Which of 10 crystals of four elements has an effective electron mass of 0.123 mₑ, within 0.030 mₑ? The effective electron mass is calculated with PBEsol in GPAW, one candidate at a time. From earlier calculations, each candidate has a known band gap:

| candidate | structure | band gap (eV) |
|---|---|---|
| CsRbCd2Br6 | Fm-3m | 0.687 |
| Al2Ga2BiAs3 | Fmm2 | 0.308 |
| Zn3TeSeS | P3m1 | 0.377 |
| NbPb2SbO6 | Pmm2 | 0.601 |
| NaLiGa2Se4 | C222_1 | 1.919 |
| ZnCdSiO4 | Imma | 1.092 |
| Ag6AsPO6 | R3 | 1.579 |
| Ca4SbBr2N | I-4m2 | 1.352 |
| Sr2LaNbO6 | I4/m | 3.098 |
| Li4Mg4BiAs3 | P-43m | 0.586 |

Among crystals of four elements, earlier results show that a larger band gap mostly goes with a larger effective electron mass, and the choice follows this.

For Ca4SbBr2N, the first candidate, the effective electron mass is 0.417 mₑ. Since the result exceeds the target, Li4Mg4BiAs3 follows, with a smaller band gap of 0.586 eV, and yields 0.169 mₑ. From the last two results, a straight line points to a band gap near 0.444 eV. Running Zn3TeSeS, at 0.377 eV, gives 0.103 mₑ. This crystal is the one sought, matching 0.123 mₑ. The search ends after three runs.